### Finding the share of Mg replaced by Zn that gives Mg3As2P4 (P-43m) the wanted formation energy

To find the share of Mg replaced by Zn that brings the formation energy of Mg3As2P4 (P-43m) to -0.128 eV/atom, within a tolerance of 0.010 eV/atom, a sequence of PBE calculations was run with the unnamed plane-wave code. In practice this question can only be addressed at 0, 33.3, 66.7 and 100 %, since these are the only settings at which runs are possible.

A calculation at 66.7 % provides the starting value of 0.016 eV/atom.
The result exceeds the target, but one run alone does not reveal which way to move, so a further calculation at 0 % follows and gives -0.128 eV/atom.
As this result falls within the tolerance around the target of -0.128 eV/atom, the search stopped at this point.